Which of 16 crystals of space group Cm has an effective hole mass of 0.345 mₑ, within 0.010 mₑ? The effective hole mass is calculated with r2SCAN in GPAW, one candidate at a time. The geometries had been relaxed with PBE before the present calculations. The table lists the minimum direct gap of every candidate, taken from earlier calculations.

```
candidate    minimum direct gap (eV)
GaInN2                           0.7
Al2GaAsP2                        1.9
Si11Ge                           1.3
AlGa5N6                          2.6
Al8Sb3As5                        1.1
AlGa5As6                         0.8
Ga7InAs3P5                       1.3
Al4AsP3                          2.1
AlGaSbAs                         0.8
Si7Ge3                           1.0
AlGaSbP                          0.9
AlGaIn2N4                        1.1
Al2Ga2AsP3                       1.7
AlGa3AsP3                        1.8
Ga5InP6                          1.5
Al2Ga2Sb3As                      0.6
```

The choice of the next candidate follows a trend from earlier results for crystals of space group Cm: where the minimum direct gap is larger, the effective hole mass is mostly larger as well. For AlGa5As6, the first candidate, the effective hole mass is 0.116 mₑ. This is too low, so the next candidate has a larger minimum direct gap: Al2Ga2AsP3, with 1.7 eV. It gives 0.323 mₑ. By a linear estimate, the target corresponds to a minimum direct gap of about 1.8 eV. Among the remaining crystals, AlGa3AsP3 at 1.8 eV is closest. It gives 0.233 mₑ. The result for AlGa3AsP3 moved away from the target, against the rule of thumb. The minimum direct gap alone does not decide the outcome. The search continues. Since the value is below the target, the search moves to a larger minimum direct gap. Al4AsP3, at 2.1 eV, yields 0.336 mₑ. The crystal meets the criterion, so no further candidate is needed. Total: four runs.